The aim was to find the biaxial strain in the (001) plane at which the maximum zone-centre phonon frequency without LO shift of PbZrO3 (P4mm) reached 546.13 cm⁻¹, within 0.90 cm⁻¹. Calculations with MACE-MPA-0 in MACE 0.3.16 were used. Runs were possible only at -0.75, 0, +0.75 and +1.5 %.

At 0 %, the first run gave 551.91 cm⁻¹. One run above the target left the direction open, so the next was made at -0.75 %. It gave 557.31 cm⁻¹. A straight line through the two latest runs gave about +0.80 % for the target, so the next run was at +0.75 %, the closest available. It gave 546.01 cm⁻¹. The tolerance was met at this point, and the search for 546.13 cm⁻¹ was complete.

The table below records every run from this study in the order it was carried out.

| strain (%) | max. phonon at Γ, no LO shift (cm⁻¹) |
|---|---|
| 0 | 551.91 |
| -0.75 | 557.31 |
| 0.75 | 546.01 |